For ScGa2InO6 (R3), the maximum zone-centre phonon frequency without LO shift depends on the biaxial strain in the (0001) plane. This search finds the biaxial strain in the (0001) plane that gives a maximum zone-centre phonon frequency without LO shift of 619.4 cm⁻¹, within 2.0 cm⁻¹. The calculations are done with PBE in VASP 6.6.1. Calculations are restricted to the settings 0, +0.8, +1.6 and +2.4 %.

A first calculation is made at +1.6 %. It returns 598.3 cm⁻¹. The value is too low. One run is not enough to know which way to go. A second run at +0.8 % provides this. It gives 609.0 cm⁻¹.

Fitting a straight line to the last two runs gives an estimate of +0.02 %. The run is made at 0 %, the nearest available setting. The result is 619.9 cm⁻¹. This value lies within the tolerance. The search is complete after three runs.